## Target volume per atom for CaCN2 (R-3m): search over pressure

The pressure is sought at which CaCN2 (R-3m) has a volume per atom of 12.944 Å³, to within 0.100 Å³. The volume per atom is calculated with r2SCAN using GPAW. Runs can be performed at 0, 5, 10 and 20 GPa, and at no other setting.

The first run, at 0 GPa, gives 14.501 Å³. It is known that pressure lowers the volume per atom. As the value was too high, the search moved to 10 GPa, and the result was 12.969 Å³. The result agrees with the target of 12.944 Å³ within the tolerance, so no further runs were made.